At which biaxial strain in the (0001) plane does the minimum direct gap of Cd2SeS (P3m1) come to 0.578 eV, within a tolerance of 0.008 eV? Calculations with PBE+D3(BJ), carried out in Quantum ESPRESSO, are used to answer this. Runs were possible at -3.6, -2.4, -1.2 and 0 % only, and the discussion below is confined to these settings.

Beginning at 0 %, the first run returns 0.733 eV. The value obtained at the extreme setting used first is too high. This leaves only the settings on one side to be examined, beginning with -2.4 %, for which the calculation gives 0.647 eV. Linear estimation from the two latest runs suggests a setting of about -4.3 %. The nearest available choice, -3.6 %, is calculated next and yields 0.574 eV. The result agrees with the target of 0.578 eV to within the tolerance, so no further runs are required.

The table that follows records each run in turn, from the first to the last.

| strain (%) | minimum direct gap (eV) |
|---|---|
| 0 | 0.733 |
| -2.4 | 0.647 |
| -3.6 | 0.574 |